For Be (hcp), which pressure gives a volume per atom of 7.59 Å³, within 0.02 Å³? We answer this with calculations in VASP, using r2SCAN+D4. The choice of settings is limited to 0, 1.5, 3, 4.5 and 6 GPa, and no further values can be calculated.

The first run, at 0 GPa, gives 7.86 Å³. So far the result is too high. Given that pressure lowers the volume per atom, the setting on the side indicated is 3 GPa, and it yields 7.68 Å³. A straight line through the last two runs reaches the target at about 4.5 GPa. The nearest available setting is 4.5 GPa, which gives 7.60 Å³. The result falls within the tolerance, so no further runs are needed. In all, three runs were made.

The table below lists every run described above, in the order in which it was carried out.

| pressure (GPa) | volume per atom (Å³) |
|---|---|
| 0 | 7.86 |
| 3 | 7.68 |
| 4.5 | 7.60 |